## Target mean nearest-neighbour distance within crystals of space group Pmmm

Target: a mean nearest-neighbour distance of 2.64 Å, within 0.03 Å, among 9 crystals of space group Pmmm. Candidates are run one by one with PET-MAD-S 1.6 in UPET. The candidates and their known mean atomic masses:

```
candidate    mean atomic mass (u)
Ge3SnTe4                      106
ZrTa7Si8                       99
GaIn3P4                        67
YGa2InN4                       50
WMoB8                          37
ZrHf7Si8                       98
Y2PBrCl2                       60
MoSnO4F2                       40
ZrTi3Si2Ge2                    55
```

Earlier results for crystals of space group Pmmm show that those with a higher mean atomic mass mostly have a larger mean nearest-neighbour distance. This guides the choice here.

First: GaIn3P4, with a mean nearest-neighbour distance of 2.72 Å.

Too high. Next comes Y2PBrCl2, with a lower mean atomic mass of 60 u, giving 2.74 Å.

Y2PBrCl2 goes the wrong way despite its mean atomic mass. Other factors count too, and the search continues. A crystal with a lower mean atomic mass is required, as the last value is too high. ZrTi3Si2Ge2, whose mean atomic mass is 55 u, yields 2.64 Å.

This is the crystal that was sought, and the search ends.